Among 13 crystals that contain carbon, we seek one whose formation energy equals 0.98 eV/atom within 0.04 eV/atom, evaluating the candidates one after another with PBEsol in GPAW. The table below gives the volume per atom of each candidate, taken from earlier calculations.

| candidate | volume per atom (Å³) |
|---|---|
| NaInB2C2 (P-3m1) | 10.8 |
| LaC2 (I4/mmm) | 16.5 |
| TiRuCN (P6_3mc) | 10.1 |
| Co2C (Pnnm) | 8.9 |
| SiGeSnPb2C3 (P1) | 17.8 |
| Ta3V7C6 (P-62m) | 10.2 |
| CaIn2C2 (P2/m) | 17.6 |
| TaW4C5 (P-6m2) | 10.5 |
| Si3Ge2SnC2 (Amm2) | 16.3 |
| Si2Ge2SnC (Imm2) | 19.1 |
| Ru3SnC (Pm-3m) | 13.3 |
| ZrSi3Ge3C (Pmm2) | 19.5 |
| PbC (R-3m) | 20.7 |

Since earlier results for crystals that contain carbon show a larger volume per atom mostly accompanying a higher formation energy, the search among them relied on this tendency. The search starts with Co2C, for which the formation energy is 0.05 eV/atom. The value falls short of the target, so the next candidate has a larger volume per atom. This is CaIn2C2, with 17.6 Å³, and it gives 0.85 eV/atom. A straight line through the last two results puts the target at a volume per atom of about 19.0 Å³. Of the remaining candidates, Si2Ge2SnC comes closest (19.1 Å³), and it gives 0.37 eV/atom. Against the rule of thumb, the step to Si2Ge2SnC moved the result away from the target. The volume per atom is therefore not all that matters, and we carry on. To raise the result, we choose a crystal with a larger volume per atom, PbC at 20.7 Å³, which gives 1.00 eV/atom. Since this result lies within the tolerance, the crystal is the one sought, and no further candidates were needed.